The target is a maximum zone-centre vibration frequency of 351 cm⁻¹ for Mg2TeS (P-6m2), within 1 cm⁻¹. I varied the share of S replaced by Se and calculated each setting with PBE in VASP 6.6.1. The settings available to me are 0, 33.3, 66.7 and 100 %, and nothing in between.

At 100 %, the first result is 330 cm⁻¹. Since the first run already used a setting at the end of the range, there was nowhere to go but back. Its value had been too low. I moved to 66.7 %. That run gives 337 cm⁻¹. Drawing a straight line through the last two points puts the target near 0 %. The nearest setting I can use is 0 %. It gives 352 cm⁻¹. That is close enough to the target of 351 cm⁻¹, and I stopped there.